**A target longitudinal speed of sound among crystals of three elements**

There are 13 crystals of three elements to choose from. We want one whose longitudinal speed of sound is 6.890 km/s, within 0.100 km/s, and we calculate one candidate at a time with MACE-MPA-0 in MACE.

The mean atomic mass of every candidate is known beforehand and is shown below.

```
candidate,structure,mean atomic mass (u)
MgCd3Cu8,P-4m2,72.49
TiCo2Sn,Heusler,71.11
ZnFe2B2,Cmmm,39.74
Co3PdSi4,R3,49.44
Li4MgHg3,Im-3m,81.73
GaAlSb2,P3m1,85.06
Al5CoAg,Cm,43.10
Cr2AlSi,P6_3/mmc,39.76
NbAl5Ni2,I4/mmm,43.15
TiIr2Mo5,P-4m2,114.01
FeCoNi2,Pmm2,58.04
ZrSn3S8,R-3m,58.65
TiNb3N4,Pm-3m,47.83
```

We can make use of earlier results for crystals of three elements. In those, the mean atomic mass and the longitudinal speed of sound mostly move in opposite directions, so a higher mean atomic mass points to a lower longitudinal speed of sound. The search opens with NbAl5Ni2, whose longitudinal speed of sound turns out to be 7.270 km/s. The value is above the target. We therefore choose Co3PdSi4, which has a higher mean atomic mass of 49.44 u, and obtain 6.947 km/s. We are now within the tolerance, so this is the crystal the search was meant to find.